Here the pressure is varied until the band gap of Al2CuAuSe4 (I-4) comes to 1.153 eV, allowing 0.010 eV either way. Each run is an r2SCAN calculation in VASP. Only the following settings can be run: 0, 1, 2 and 4 GPa.

Starting at 0 GPa, the calculation gives 1.062 eV. At an end of the range, the first value was too low. There is nothing further out to try, so the search steps inward to 1 GPa, where the value is 1.127 eV. The direction was right, but the step was too short. At 2 GPa the result is 1.190 eV. The search ends without a match. Settings 1 GPa and 2 GPa are neighbours, and their results bracket 1.153 eV, yet both fall outside the tolerance. Of the two, 1 GPa comes closest at 1.127 eV. Interpolating linearly between them puts the target at roughly 1.4 GPa.

The full list of runs, in the order they were carried out, is below.

| pressure (GPa) | band gap (eV) |
|---|---|
| 0 | 1.062 |
| 1 | 1.127 |
| 2 | 1.190 |